**Matching a desired maximum zone-centre phonon frequency without LO shift among crystals of space group Imm2**

Among 15 crystals of space group Imm2, the search looks for one whose maximum zone-centre phonon frequency without LO shift comes to 744.4 cm⁻¹, give or take 20.0 cm⁻¹, calculating candidates one by one with PET-OMat-S in UPET.

For every candidate, the mean nearest-neighbour distance is known from previous calculations, as the following table shows.

```
candidate,mean nearest-neighbour distance (Å)
Mg5TeSe3S,2.59
TaNbCrC3,2.16
Al2In3Sb3As2,2.69
Al2In3Sb3N2,2.38
Nb2AsP,2.57
Al2In3Sb3P2,2.63
EuAl2In2,2.86
Si4GeSnC4,1.99
Ga5As4N,2.29
GaFe2N3,1.86
Al2GaSb2As,2.56
LaSmNi2Rh2,2.75
Sc2GeTe2Se2,2.72
Mg3Pb2SeS4,2.61
GeSn3C2,2.29
```

Earlier results for crystals of space group Imm2 offer a useful guide: among them, a larger mean nearest-neighbour distance mostly goes with a lower maximum zone-centre phonon frequency without LO shift. That pattern shapes the choice of which candidate to try.

1. The calculation begins with GeSn3C2 and returns 535.2 cm⁻¹.
2. That is too low, so the next candidate should have a smaller mean nearest-neighbour distance: Si4GeSnC4, with 1.99 Å. It gives 740.8 cm⁻¹.

With that, the target of 744.4 cm⁻¹ is met within the tolerance, and the search has found its crystal after two runs.